**Search over thickness of a film with (110) faces for a chosen ionisation energy of BN (zinc blende)**

This search sought the thickness of a film with (110) faces giving BN (zinc blende) an ionisation energy of 6.619 eV, within 0.009 eV. All runs used WC with PySCF. Before these calculations, the structures were relaxed with PBE. Runs were possible only at 5.1, 6.4, 7.7 and 9 Å.

The first run, at 7.7 Å, gave 6.737 eV. One run above the target left the direction open, so the next was made at 6.4 Å. It gave 6.673 eV. The value approached the target without reaching it, so 5.1 Å was tried next. It returned 6.624 eV. The tolerance was met at this point, and the search for 6.619 eV was complete.